### Which of the crystals that contain lead meets a Debye temperature target

One candidate at a time, the Debye temperature is calculated with PBEsol in GPAW until one of 14 crystals that contain lead gives 125 K within 10 K.

Known volume per atom per candidate, taken from previous calculations:

| candidate | structure | volume per atom (Å³) |
|---|---|---|
| MgPbN2 | R-3m | 12.30 |
| Sn3PbS4 | Pm-3m | 24.05 |
| Sc3PbC | Pm-3m | 18.27 |
| GePbC2 | P-4m2 | 14.77 |
| PbS | NiAs type | 25.93 |
| YPb3 | Cu3Au type | 27.60 |
| KPbF3 | cubic perovskite | 21.56 |
| WMoPb2O8 | I-4 | 14.68 |
| Sr3PbF8 | Pm-3m | 16.22 |
| SiGe2Pb | Pmm2 | 26.02 |
| SnPb3Te3Se | P4/mmm | 31.38 |
| Pb6SeS5 | C2/m | 26.05 |
| Sn2PbC3 | P3m1 | 16.60 |
| SrMo2PbO8 | I-4 | 14.49 |

For crystals that contain lead, volume per atom and Debye temperature have mostly moved in opposite directions in earlier results: a larger volume per atom, a lower Debye temperature. Candidates are picked accordingly. Starting with Sr3PbF8, the Debye temperature comes out as 320 K. Since the value is above the target, YPb3 follows, with its larger volume per atom of 27.60 Å³. It gives 123 K. This crystal meets the target within tolerance, found after two runs. End of search.